## Screening crystals that contain sulfur for a target volume per atom

The task is to pick out, among 12 crystals that contain sulfur, one with a volume per atom of 31.67 Å³, within 0.70 Å³. Each candidate is calculated in turn with PBE in the unnamed code.

What is known beforehand is the mean atomic mass of each crystal, listed in the table below.

| candidate | structure | mean atomic mass (u) |
|---|---|---|
| SbS2 | Pnnm | 61.96 |
| In2Te2S | P4/mmm | 103.38 |
| La2AgS4 | F-43m | 73.42 |
| Mg2ZnCd9S6O6 | P1 | 58.92 |
| TeS2 | Pn-3m | 63.91 |
| Be7S | P6/mmm | 11.89 |
| Cd3SO2 | P3m1 | 66.88 |
| Sc2SnS | P-3m1 | 60.17 |
| Be2S3 | Pmm2 | 22.84 |
| Nb2BS | P6_3/mmc | 57.17 |
| PbS | P3_212 | 119.63 |
| MoS | rock salt | 64.00 |

For crystals that contain sulfur, previous calculations show that those with a higher mean atomic mass usually also have a larger volume per atom, and the search makes use of this trend.

For Be2S3, the first crystal tried, the result is 20.24 Å³. The value lies below the target. A higher mean atomic mass is needed, and MoS, with 64.00 u, gives 15.22 Å³. MoS breaks the rule of thumb by moving away from the target, so more than the mean atomic mass must be at work. The search continues nonetheless. Being too low, the result points towards a higher mean atomic mass, so In2Te2S is tried next. Its mean atomic mass is 103.38 u, and it yields 34.56 Å³. Being too high, the result points towards a lower mean atomic mass, so La2AgS4 is tried next. Its mean atomic mass is 73.42 u, and it yields 32.08 Å³. This is within the tolerance of the target value, so this crystal is the answer.